Our aim is a maximum zone-centre phonon frequency without LO shift of 338.1 cm⁻¹ for SnS2 (single layer), within 1.0 cm⁻¹. The setting to vary is the biaxial strain in its plane, and each run is a PET-MAD-S 1.6 calculation in UPET. Runs can be done at 0, +1.5, +3 and +4.5 %, but not at any setting in between or beyond.

At +3 %, the first result is 348.0 cm⁻¹. We are above the target, and with only one run we cannot say which way to go. Trying +1.5 % gives 357.6 cm⁻¹. From a straight line through the two latest results, the target should be reached at about +4.5 %. Running at +4.5 %, the nearest option, gives 337.6 cm⁻¹. This lies within the tolerance, and we stop here after three runs.